**Setting strain along [1-100] under uniaxial stress to reach a given band gap in Al4C3 (R-3m)**

Al4C3 (R-3m): vary strain along [1-100] under uniaxial stress until the band gap is 1.703 eV (tolerance 0.030 eV). Calculated with r2SCAN using VASP. Runs are available only at -4.5, -3, -1.5 and 0 %.

At -1.5 %: 1.505 eV. Low by more than the tolerance. Second point at -4.5 %: 1.022 eV. From a linear fit to the last two runs, target near -0.3 %. Closest setting 0 % gives 1.692 eV. The result is close enough to 1.703 eV. Search ends.